So we have 14 crystals that contain sulfur to pick from. Target minimum direct gap: 1.60 eV, tolerance 0.08 eV. Calculations are PBEsol in FLEUR, one crystal at a time. Structures first, then these numbers. The structures were relaxed with PBE.

The table lists the mean atomic mass for each candidate. We have those numbers already.

| candidate | mean atomic mass (u) |
|---|---|
| CdS (wurtzite) | 72.2 |
| SnS (Pnma) | 75.4 |
| Ag4SeS (Amm2) | 90.4 |
| LaCuSO (P4/nmm) | 62.6 |
| YCuS2 (I-42d) | 54.1 |
| HfSO (half-Heusler) | 75.5 |
| FeS2 (Pnnm) | 40.0 |
| Rb2LaLuS4 (C2/m) | 76.6 |
| ZrSO (half-Heusler) | 46.4 |
| SrCuBiS3 (Cmcm) | 76.1 |
| Pb4SeS3 (Pm-3m) | 125.5 |
| PbS (rock salt) | 119.6 |
| Zn2SeS (R3m) | 60.4 |
| Na2S (antifluorite) | 26.0 |

Here is a useful trend. Among crystals that contain sulfur, when the mean atomic mass is higher, the minimum direct gap is mostly smaller. Earlier results show this. We follow it.

1. The first run is PbS, and it gives 0.39 eV.
2. Too low. So next we want a lower mean atomic mass. That's LaCuSO, at 62.6 u. It gives 1.60 eV.

That is close enough to 1.60 eV. We are done after two runs.